We determine the strain along [001] under uniaxial stress at which the transverse strain of In2Au (antifluorite) reaches -0.41 % to within 0.04 %, using PBE+D3(BJ) calculations performed with CP2K 2026.2. In the present work, only the settings -1, -0.5, +0.5 and +1 % were accessible to calculation.

At -0.5 %, the first result is 0.20 %. The current value is too high. As a crystal that is stretched in one direction usually shrinks across it, the appropriate next setting is +0.5 %, for which the calculation returned -0.20 %. From a linear estimate through the last two points, the target is expected near +1.02 %. We therefore run at +1 %, the closest available setting, and obtain -0.39 %. This value lies within the tolerance, and the search therefore ends after three runs.

For reference, the complete sequence of runs is given in the following table.

```
strain (%)  transverse strain (%)
-0.5                         0.20
0.5                         -0.20
1                           -0.39
```